## Searching among crystals of space group C2/m for a prescribed minimum direct gap

To identify, among 11 crystals of space group C2/m, a crystal with a minimum direct gap of 3.36 eV to within 0.09 eV, LAK calculations in VASP are carried out for one candidate after another.

Earlier calculations give the formation energy of each candidate, as listed in the table below.

| candidate | formation energy (eV/atom) |
|---|---|
| Li5TaS5 | -1.3702 |
| HfTiSn2O8 | -2.8284 |
| ZnGe2O3 | -1.3127 |
| SiGeSn2O8 | -2.1051 |
| MoPb2O5 | -2.0102 |
| Mg2Sb2O7 | -2.1218 |
| Hf2SiGeO8 | -3.0216 |
| ZnPb2O3 | -1.3924 |
| Mg2P2O7 | -2.8500 |
| SnPb3S4 | -0.6869 |
| Sc2Sn2O7 | -2.7053 |

Among crystals of space group C2/m, a higher formation energy has generally gone together with a smaller minimum direct gap in earlier results. The search makes use of this.

For ZnPb2O3, the first crystal calculated, the minimum direct gap is 2.20 eV. Being too low, the result points towards a lower formation energy. The choice falls on MoPb2O5 (-2.0102 eV/atom), which gives 3.36 eV. The target of 3.36 eV is reached by MoPb2O5, at 3.36 eV, after two runs in all.